Aim of this experiment: find, among 9 crystals that contain cadmium, one with a band gap of 1.73 eV (tolerance 0.07 eV). Method: PBEsol in VASP, one candidate after the other.

The table below lists the mean atomic mass of each candidate, which is already known.

```
candidate,structure,mean atomic mass (u)
MgCd7O8,Pm,58.7
CdSiO3,R32,37.7
Cd3Au,Cu3Au type,133.6
Li8Cd4PdSn3,Pm-3m,60.5
AlCdAsSe,R3m,73.3
Cd2SiGeO6,R3,42.2
Ti3Cd2O8,R-3m,38.2
Zn4CdTe5,Cm,101.2
ZnCd4Se5,I-4m2,91.0
```

Among crystals that contain cadmium, a higher mean atomic mass mostly goes with a smaller band gap, as earlier results show. We use this to choose which candidate to calculate.

The first candidate is Zn4CdTe5. Its band gap comes out as 0.89 eV. We are below the target and go to a lower mean atomic mass: the calculation for Li8Cd4PdSn3, with a mean atomic mass of 60.5 u, yields 0.00 eV. Contrary to the rule of thumb, Li8Cd4PdSn3 took us further from the target. The mean atomic mass evidently does not decide everything, and the search goes on. Since we are below the target, we move to a lower mean atomic mass. CdSiO3, at 37.7 u, gives 1.68 eV. This crystal is therefore the one we were looking for, and the search ends after three runs.